## Search among crystals that contain arsenic for a target maximum zone-centre phonon frequency without LO shift

The search covers 11 crystals that contain arsenic, with a target maximum zone-centre phonon frequency without LO shift of 274.5 cm⁻¹ and a tolerance of 10.0 cm⁻¹. Calculations are made with r2SCAN+rVV10 in the unnamed plane-wave code, one candidate at a time.

Earlier calculations give the following values of mean nearest-neighbour distance for the candidates.

\begin{tabular}{lrr}
\hline
candidate & structure & mean nearest-neighbour distance (Å) \\
\hline
Ge2As2Te5 & P-3m1 & 2.89 \\
PbAs2Te2O2 & R-3m & 2.57 \\
Al4As3P & Amm2 & 2.41 \\
As2Te3 & C2/m & 2.71 \\
As2Se3 & Pnma & 2.43 \\
GaAsP2S6 & R3 & 2.18 \\
InAs & wurtzite & 2.63 \\
As2Se3 & C2/m & 2.48 \\
As2S3 & C2/m & 2.32 \\
GaAsP2Te6 & R3 & 2.54 \\
AsPO4 & Pnma & 1.58 \\
\hline
\end{tabular}

In choosing among the candidates, use is made of the observation that, for crystals that contain arsenic, a larger mean nearest-neighbour distance mostly goes with a lower maximum zone-centre phonon frequency without LO shift.

For GaAsP2S6, the first candidate, the maximum zone-centre phonon frequency without LO shift comes out as 550.2 cm⁻¹. This is too high, so a crystal with a larger mean nearest-neighbour distance is taken next: As2Se3 (C2/m), with 2.48 Å. It gives 250.8 cm⁻¹. From a straight line through the two latest results, a mean nearest-neighbour distance of about 2.46 Å is expected. Of the remaining crystals, As2Se3 (Pnma) (2.43 Å) is nearest, giving 279.1 cm⁻¹. With three runs made in total, this crystal is identified as the one sought.